**Finding the strain along [010] under uniaxial stress that gives Ga3As2P (Cm) the wanted maximum zone-centre phonon frequency without LO shift**

I want to find the strain along [010] under uniaxial stress at which Ga3As2P (Cm) has a maximum zone-centre phonon frequency without LO shift of 333.5 cm⁻¹, to within 0.7 cm⁻¹. The runs use MACE-MPA-0 in MACE. The setup allows runs at -2, -1, 0, +1 and +2 %, with no settings in between or beyond these.

The run at 0 % comes out at 334.8 cm⁻¹. This is above the target. To see how the value responds, I run at −1 % as well and get 338.1 cm⁻¹.

Wrong direction. The run at +1 %, on the other side, gives 331.2 cm⁻¹. The target of 333.5 cm⁻¹ sits between the results for 0 % and +1 %, two neighbouring settings, and neither result is close enough. So the search stops here without a match. The closest run is 0 %, which gives 334.8 cm⁻¹. A straight line between the two results would cross the target at about +0.4 %.